TiNb3N4 (Imm2): lattice parameter a against share of N replaced by C

At which share of N replaced by C does the lattice parameter a of TiNb3N4 (Imm2) reach 2.9518 Å, within 0.0008 Å? Calculations with MACE-MPA-0 in MACE answer this. Calculations can be done for 0, 5, 12.5 and 25 % and for no other setting.

First run: at 5 %, the value is 2.9474 Å.
This is too low. One run does not show which way to go. A second run at 0 % gives 2.9446 Å.
The last two runs, joined by a straight line, hit the target near 12.9 %. The closest available setting is 12.5 %, which gives 2.9520 Å.
The result lies within the tolerance. No further runs are needed.